This search asks which of 12 crystals that contain aluminium reaches a minimum direct gap of 4.6 eV, with a tolerance of 0.1 eV. The calculations use PBE0 in VASP and treat the candidates one by one. For these calculations we started from crystal structures that had been relaxed with PBEsol.

The following table lists the candidates together with their mean atomic mass, which is already known.

| candidate | mean atomic mass (u) |
|---|---|
| AlPS4 (I-4) | 31.03 |
| TaAlO4 (P-4m2) | 45.32 |
| AlPSe4 (I-4) | 62.31 |
| Al2In4Sb3P3 (P3m1) | 80.95 |
| Al5InSb6 (P3m1) | 81.69 |
| Al5InAs6 (P3m1) | 58.27 |
| AlGaIn2N4 (I-4) | 47.80 |
| AlGa3In2As6 (P3m1) | 76.28 |
| AlH3 (R-3c) | 7.50 |
| Al3InN4 (P3m1) | 31.47 |
| KHf2AlO6 (P4/mmm) | 51.91 |
| AlGaAg2O4 (P-3m1) | 47.06 |

Earlier results for crystals that contain aluminium show that those with a higher mean atomic mass mostly have a smaller minimum direct gap, and we can use this to guide our choice. The first candidate is Al5InSb6, and the calculation gives a minimum direct gap of 2.2 eV. The result is too low. Following our rule, we turn to TaAlO4, which has a lower mean atomic mass of 45.32 u, and obtain 5.3 eV. Estimate by straight line: mean atomic mass ≈ 53.53 u. Next KHf2AlO6 (51.91 u): 2.4 eV. From a linear estimate based on the last two results, the target lies at a mean atomic mass of about 46.91 u. Among those left, AlGaAg2O4 is nearest (47.06 u) and gives 4.7 eV. This crystal therefore meets the target of 4.6 eV within the tolerance, and the search stops after four runs.